For AgSe (zinc blende), we searched for the thickness of a film with (110) faces at which the mean nearest-neighbour distance equals 2.573 Å to within 0.002 Å, using MACE-MPA-0 as implemented in MACE. The setting can take only the values 6.3, 10.5, 14.8 and 19 Å, and no other values were available for the calculations.

The search begins at 6.3 Å, with a result of 2.546 Å.

Because the first run was made at an extreme setting and its value came out too low, the search can move in one direction only. With 10.5 Å, the result is 2.558 Å.

The last step went in the right direction but not far enough, so the next run goes further, to 19 Å. It gives 2.582 Å.

Now the target is enclosed by the runs at 10.5 Å and 19 Å, and the next run is placed between them, at 14.8 Å. It gives 2.573 Å.

This value is close enough to the target of 2.573 Å, and no further runs are needed.